Finding the biaxial strain in the (0001) plane that gives SrHfZn6Ge3 (P-6) a chosen volume per atom

At which biaxial strain in the (0001) plane does the volume per atom of SrHfZn6Ge3 (P-6) reach 18.62 Å³? We allow a tolerance of 0.03 Å³ and find the answer with PET-OMat-S calculations in UPET 0.3.1. Only the following settings are open to us for calculations: -0.8, 0, +0.8 and +1.6 %. Any answer must come from one of these.

The first run, at 0 %, gives 18.46 Å³. At this point the result is too low. Here a basic fact helps us: stretching a crystal usually gives it more volume. Following it, we choose +1.6 % for the next run and obtain 18.83 Å³. If we draw a straight line through the last two results, it meets the target at roughly +0.69 %. We take the closest available setting, +0.8 %, and get 18.63 Å³. That result lies within the tolerance, and we can stop here. The search took three runs.

The table below lists every run described above, in the order in which it was made.

| strain (%) | volume per atom (Å³) |
|---|---|
| 0 | 18.46 |
| 1.6 | 18.83 |
| 0.8 | 18.63 |